Crystals that contain scandium: screening by shear modulus

Target: a shear modulus of 25.36 GPa ± 2.00 GPa, sought among 9 crystals that contain scandium. Each candidate is a separate PET-OMAD-S+D3(BJ) calculation in UPET 0.3.1. The candidates and their formation energies, as obtained in earlier calculations, are as follows:

| candidate | structure | formation energy (eV/atom) |
|---|---|---|
| Y2Sc3GaN6 | C2/m | -1.752 |
| YSc2InN4 | P4mm | -1.551 |
| Y2Sc2AlN5 | R3m | -1.877 |
| YSc2AlN4 | Cm | -1.857 |
| Sc2AlGa2N5 | R3m | -1.269 |
| Sc6AlN7 | R-3m | -2.104 |
| YSc6N7 | R-3m | -2.181 |
| ScSbTe2Se | P2_1/m | -0.776 |
| Sc5GaIn2N8 | Cm | -1.376 |

Earlier results for crystals that contain scandium show that those with a higher formation energy mostly have a lower shear modulus, and this guided the choice of candidates.

The search begins with Sc6AlN7, whose shear modulus comes out at 169.66 GPa. To bring the value down, a candidate with a higher formation energy is needed. ScSbTe2Se, whose formation energy is -0.776 eV/atom, gives 24.06 GPa. The search ends with this crystal, whose result is within the tolerance.